## Target band gap of Al2Ga3InP6 (P-4m2) and the biaxial strain in the (110) plane that yields it

The aim is to find the biaxial strain in the (110) plane that brings the band gap of Al2Ga3InP6 (P-4m2) to 1.364 eV, within 0.010 eV. We answer this with PBE+D3(BJ) in GPAW. The geometries stem from an earlier relaxation at the PBEsol level. The available settings are limited to -3, -2, -1 and 0 %.

Our starting point is 0 %, with a result of 1.461 eV.

Since the first run starts from the edge of the range and gives too high a value, the search can only move one way. The run with -1 % follows and gives 1.370 eV. This satisfies the tolerance, and the search concludes.